### The Fermi velocity of Ta (bcc) as a function of biaxial strain in the (001) plane

In this example, runs with PBE in VASP are made at different settings of biaxial strain in the (001) plane until the Fermi velocity of Ta (bcc) lies within 0.010 ×10⁵ m/s of 5.847 ×10⁵ m/s. Calculations are available only at the following settings: -1.5, -0.75, 0, +0.75 and +1.5 %.

A first calculation at +1.5 % gives 5.733 ×10⁵ m/s.

An extreme setting was used first, and the value it produced is below the target. Because no setting lies further out, the search proceeds inward to +0.75 %, which gives 5.813 ×10⁵ m/s.

Since the last step did not go far enough, the search proceeds to 0 %, where the result is 5.867 ×10⁵ m/s.

Results for the neighbouring settings 0 % and +0.75 % enclose the target of 5.847 ×10⁵ m/s, but no available setting lies within the tolerance. The best result is that of 0 %: 5.867 ×10⁵ m/s. A linear estimate places the target at about +0.28 %.